Target: a volume per atom of 27.430 Å³ ± 0.070 Å³ for Ga2SbAs (P3m1). Parameter varied: biaxial strain in the (0001) plane. Method: PBE, GPAW 26.7.0. The available settings are limited to 0, +1, +2 and +3 %, and each run uses one of these.

Starting at +2 %, the calculation yields 27.831 Å³. The current result is too high. It is known that stretching a crystal usually gives it more volume, so the search moves to 0 %, where the value is 26.944 Å³. A straight line through the last two runs reaches the target at about +1.1 %. The nearest available setting is +1 %, which gives 27.384 Å³. This meets the target of 27.430 Å³ within the tolerance, and the search stops here.

Each of the runs described is set out in the table that follows, in the order performed.

```
strain (%)  volume per atom (Å³)
2                         27.831
0                         26.944
1                         27.384
```